### Locating a desired density among crystals that contain silver

To find which of 12 crystals that contain silver has a density of 7.129 g/cm³ within 0.400 g/cm³, I calculated the candidates one by one using the unnamed code at the PBEsol level. The search draws on the known mean atomic mass of each candidate, given in this table.

| candidate | structure | mean atomic mass (u) |
|---|---|---|
| Y3Mg3AgAu2 | Amm2 | 93.49 |
| Al2AgAuS4 | I-4 | 60.88 |
| Ni4CuAgBi2 | Pm | 103.02 |
| SrAg2Si2 | I4/mmm | 71.91 |
| Cu2AgSn | Cmcm | 88.42 |
| AgPt2 | I4/mmm | 166.01 |
| AgPt | Pmmn | 151.48 |
| AlGaAg2S4 | I-4 | 55.09 |
| AgPdSn | I4/mmm | 111.00 |
| InCuAg | Cm | 95.41 |
| Li2AgBi | F-43m | 82.68 |
| Ti2NbCo4Ag | P2/m | 66.53 |

Earlier results for crystals that contain silver show that those with a higher mean atomic mass mostly have a higher density, and I used this to guide the choice. I began with InCuAg, which gave 9.663 g/cm³. The value was too high. SrAg2Si2 has a lower mean atomic mass (71.91 u) and gave 6.112 g/cm³. From the last two results, a linear estimate pointed to a mean atomic mass of about 78.64 u. Among the remaining candidates, Li2AgBi was closest, with 82.68 u, and its result was 7.216 g/cm³. This crystal is the one that was sought, and the search ended after three runs.